# Screening of point defects in crystals that contain scandium for a given substitution energy

The aim was to find which of 10 point defects in crystals that contain scandium has a substitution energy of 4.1 eV, within 0.2 eV. Candidates were calculated one after another using PBE in the unnamed plane-wave code.

The table below lists the distance to the site's neighbours of each candidate, taken from earlier calculations.

| candidate | crystal structure | defect | mean distance to neighbours (Å) |
|---|---|---|---|
| ScAlO3 | R32 | N-doped, cell of 40 atoms | 2.0480 |
| Sc5PN4 | R-3m | S-doped, cell of 40 atoms | 2.4407 |
| LuScAl2O6 | P-3m1 | F-doped, cell of 30 atoms | 1.9064 |
| ScN | P6_3/mmc | C-doped, cell of 32 atoms | 2.2192 |
| ScInSiGeO7 | P1 | P-doped, cell of 33 atoms | 2.2455 |
| NaSc2AgTe4 | P4/mmm | I-doped, cell of 32 atoms | 3.1603 |
| ScAlMgO4 | R3m | Pb-doped, cell of 28 atoms | 2.2008 |
| Na3ScCl6 | P2_1/c | Zr-doped, cell of 40 atoms | 2.5587 |
| NaSc2AgTe2Se2 | P4/mmm | Ni-doped, cell of 32 atoms | 2.6948 |
| YSc2In2N5 | R3m | Zr-doped, cell of 40 atoms | 2.2893 |

For point defects in crystals that contain scandium, earlier results indicate that the substitution energy is mostly lower where the distance to the site's neighbours is larger. The choice of candidates follows this trend. For the first candidate, Ni-doped NaSc2AgTe2Se2, the substitution energy came out as 0.1 eV. The value was too low. The next candidate, Pb-doped ScAlMgO4, has a smaller distance to the site's neighbours of 2.2008 Å, and it gave 7.4 eV. From the last two results, a linear estimate puts the target at a distance to the site's neighbours of roughly 2.4241 Å. Among those left, S-doped Sc5PN4 is nearest with 2.4407 Å. It yielded 1.0 eV. A linear estimate from the last two results places the target near a distance to the site's neighbours of 2.3245 Å. The closest remaining candidate is Zr-doped YSc2In2N5 (2.2893 Å), which gave 0.0 eV. With Zr-doped YSc2In2N5, the result moved away from the target. This shows that the distance to the site's neighbours is not the whole story. With the result below the target, we turned to C-doped ScN, whose distance to the site's neighbours of 2.2192 Å is smaller. It yielded 4.0 eV. It is therefore the crystal that was looked for. The search required five runs.